To identify the biaxial strain in its plane giving a film height of 7.102 Å (tolerance 0.007 Å) for BiSbTe2S (single layer), we performed PBE calculations in GPAW at several settings. Runs are available at -1, -0.5, 0, +0.5 and +1 % and at no other settings.

The initial setting of 0 % results in 7.026 Å.

The result is under the target. A second calculation at -1 %, performed to find out which direction to follow, gives 7.102 Å. This lies within the tolerance, and the search ends here.